## Finding the strain along [001] under uniaxial stress that gives Si3Ge3C (Cm) a chosen volume per atom

Using PET-MAD-S 1.6 in UPET 0.3.1, we look for the strain along [001] under uniaxial stress that brings the volume per atom of Si3Ge3C (Cm) to 17.92 Å³, within 0.02 Å³. You may choose only among -2, -1, 0, +1 and +2 %, since no other settings can be run.

As a starting point, we take 0 %. The result is 17.99 Å³. We know that stretching a crystal usually gives it more volume. With the current value too high, this points to −1 % as the next setting, which gives 17.92 Å³. This meets the tolerance, and the search finishes.